Calculations with HSE06@PBE in GPAW are used to find the biaxial strain in the (0001) plane at which the minimum direct gap of Al5InN6 (P3m1) comes to 2.546 eV, within 0.020 eV. Prior to these calculations, all structures were relaxed with r2SCAN. The choice of setting is confined to -3, -2, -1 and 0 %, as runs cannot be performed anywhere else.

A first run was made at 0 %, giving 2.620 eV. The first run was made at an end of the available range, and the value obtained was too high. Only settings on one side therefore remain, and -2 % is used next. A value of 2.432 eV is obtained. A straight line through the last two runs reaches the target at about -0.8 %. The nearest available setting, -1 %, was run next and gave 2.532 eV. As the target is reached within the tolerance, the search is stopped. Three runs were made in all.